Calculations with LDA in FLEUR are used to determine the strain along [001] under uniaxial stress at which KLiTe (P4/nmm) has a minimum direct gap of 2.32 eV, within 0.01 eV. Structural relaxation preceded the calculations and was carried out with PBEsol. Because the runs were restricted to -1, 0, +1 and +2 %, intermediate settings are not considered here.

A first calculation is made at -1 % and gives 2.40 eV.

Because the opening run at the extreme end of the range already produced a value above the target, the search could move in one direction only. At 0 % the result was 2.36 eV.

A straight line through the last two runs reaches the target at about +1.0 %. The nearest available setting is +1 %, which gives 2.32 eV.

This lies within the tolerance, and the search ends.